### Selection of a crystal from crystals that contain iodine by its band gap

Which of 9 crystals that contain iodine reaches a band gap of 2.1 eV? A deviation of up to 0.1 eV is accepted. The candidates are calculated one after the other, using PBEsol in CP2K 2026.2.

Input data: the formation energy of each candidate, from earlier calculations.

```
candidate	structure	formation energy (eV/atom)
RbNa2BiI6	Fm-3m	-0.93
RbLi2BiI6	Fm-3m	-0.78
CsSnIBrCl	Pmmm	-1.36
Ba2I2O	Cmmm	-2.14
TlPbI3	Cmcm	-0.81
Bi4AsIO4	C2/m	-0.78
Co2PI	R-3m	-0.14
K4I3Cl	Pm-3m	-1.74
RbK2BiI6	Fm-3m	-1.15
```

Earlier results cover crystals that contain iodine. Within this group, the band gap is mostly smaller when the formation energy is higher. This trend guides the next choice.

1. The search starts with Co2PI. The calculated band gap is 0.0 eV.
2. Since the value is too low, RbK2BiI6 follows. Its formation energy of -1.15 eV/atom is lower. The calculation gives 2.5 eV.
3. The last two results define a straight line. It reaches the target near a formation energy of -0.99 eV/atom. RbNa2BiI6 is the nearest candidate left, at -0.93 eV/atom. It gives 2.1 eV.

This crystal is the one sought. The search ends after three runs.